The share of Hf replaced by Zr giving Hf3SeS5 (single layer) a band gap of 1.83 eV (within 0.01 eV) is sought. Each run uses HSE06 in VASP. Geometry from a prior relaxation with PBEsol. Runs are available only at 0, 33.3, 66.7 and 100 %.

Initial setting 33.3 %, result 1.81 eV.

Too low. One run does not show the direction, so a second run at 66.7 %: 1.77 eV.

The last step went the wrong way, so the next run is at 0 %. It gives 1.86 eV.

Neither 0 % nor 33.3 % gives a value within tolerance, although the target of 1.83 eV lies between the two results and no setting exists between them. 33.3 % is nearer, at 1.81 eV. Interpolated setting for the target: about 20 %.